### Which biaxial strain in the (0001) plane gives the wanted mean nearest-neighbour distance for ZnCdSe2 (P3m1)

Target: a mean nearest-neighbour distance of 2.5004 Å for ZnCdSe2 (P3m1), within 0.0005 Å. The setting to vary is the biaxial strain in the (0001) plane. All runs use Stillinger-Weber in LAMMPS. The search is limited to -0.5, 0, +0.5 and +1 %. Runs cannot be made at any other setting.

A first calculation at −0.5 % gives 2.4906 Å.

So far the result is too low. Since stretching a crystal usually moves its atoms apart, the search moves to 0 %. That run gives 2.4940 Å.

A straight line through the last two runs reaches the target at about +0.94 %. The nearest available setting is +1 %. It gives 2.5007 Å.

That is close enough to 2.5004 Å. No further runs are needed.